## Finding the biaxial strain in the (0001) plane at which InSe (P-6m2) reaches a target minimum direct gap

The biaxial strain in the (0001) plane is sought at which the minimum direct gap of InSe (P-6m2) reaches 0.805 eV, within 0.030 eV. This is answered by calculations with G0W0@PBE in VASP. For the structures, an earlier relaxation with PBE+D3(BJ) was used. Only the settings -2.4, -1.6, -0.8 and 0 % are available for runs.

The starting point is -1.6 %. There, 1.183 eV is found.

This result is too high. To find the direction, a second run is needed. At -2.4 %, it gives 1.350 eV.

By a linear estimate, about +0.21 % is needed. This is rounded to 0 %. There, 0.825 eV is obtained.

The target of 0.805 eV is therefore reached within the tolerance. The search stops here.